The task is to determine the biaxial strain in the (001) plane at which the density of Ba2NbInO6 (P4/mmm) reaches 6.565 g/cm³, within 0.010 g/cm³. This is addressed by calculations with PBEsol in VASP. Only the following settings can be evaluated: 0, +1, +2 and +3 %.

The first run, at 0 %, gives 6.743 g/cm³.

The value so far is too high. Since stretching a crystal usually lowers its density, the next run uses +2 %, which gives 6.565 g/cm³. This is within the tolerance of the target, and the search ends.